Finding the share of Ge replaced by Si that gives Pt3Ge2 (Cmcm) a chosen Debye temperature

At which share of Ge replaced by Si does the Debye temperature of Pt3Ge2 (Cmcm) reach 297.3 K, to within 3.0 K? We answer this with PET-OMat-S calculations in UPET 0.3.1. We can run the calculations at 25, 50, 75 and 100 %, and at no other settings.

The first run, at 50 %, gives 257.7 K. This is too low, and one run does not tell us which way to go. A second run at 100 % gives 304.1 K.

The target lies between the results at 50 % and 100 %, so we try 75 %, which lies between them. It gives 287.3 K. The search stops without a setting that hits 297.3 K within the tolerance. The results for the neighbouring settings 75 % and 100 % bracket the target, and 100 % is the closer of the two, at 304.1 K. A linear estimate places the target at roughly 90 %.